I searched for the biaxial strain in the (100) plane at which the strain normal to the plane of ZrHf3O8 (P-4m2) comes to -0.718 %, with a tolerance of 0.100 %, running PET-MAD-S 1.6 in UPET 0.3.1. Keep in mind that I can only compute at -2, -1, +1 and +2 %.

First I tried -1 %. That gives 0.741 %. At this point the value is too high. Since a crystal that is stretched in a plane usually gets thinner across it, I moved to +1 %, which gave -0.759 %.

That falls inside the tolerance, and the search took two runs in total. Between the runs, an interpolation puts exactly -0.718 % at about +0.95 %.